Using PET-OMat-S in UPET, I went through 11 crystals of three elements one at a time to find one with an elastic constant C11 of 177.2 GPa, allowing 10.0 GPa.

I started from the mean nearest-neighbour distance values that earlier calculations had produced for the candidates:

| candidate | mean nearest-neighbour distance (Å) |
|---|---|
| CdCu2Pb (Heusler) | 2.89 |
| Si4Ge5Sn (I-4m2) | 2.46 |
| Co4Ni3Cu (P-4m2) | 2.46 |
| Ti4PdSi (P-6m2) | 2.56 |
| Si5PbC6 (P3m1) | 1.91 |
| Ru4SbP (P4mm) | 2.38 |
| PdWSi (P-62m) | 2.45 |
| Mg2SbBr (R-3m) | 2.93 |
| V2PN (R-3m) | 2.15 |
| MgMnF6 (Fm-3m) | 1.86 |
| Mn3Zn2Ga (P4/mmm) | 2.64 |

Among crystals of three elements, earlier results showed mean nearest-neighbour distance and elastic constant C11 mostly moving in opposite directions: a larger mean nearest-neighbour distance usually meant a lower elastic constant C11. This guided the choice.

First I calculated Si5PbC6. Its elastic constant C11 was 368.3 GPa. Too high, so I moved to a larger mean nearest-neighbour distance and tried Ti4PdSi, whose mean nearest-neighbour distance is 2.56 Å. The result was 202.3 GPa. A straight line through the last two results put the target at a mean nearest-neighbour distance of about 2.66 Å. Of the crystals left, Mn3Zn2Ga came nearest (2.64 Å), and it gave 179.9 GPa. The result was within the tolerance, so the search among the crystals ended here after three runs.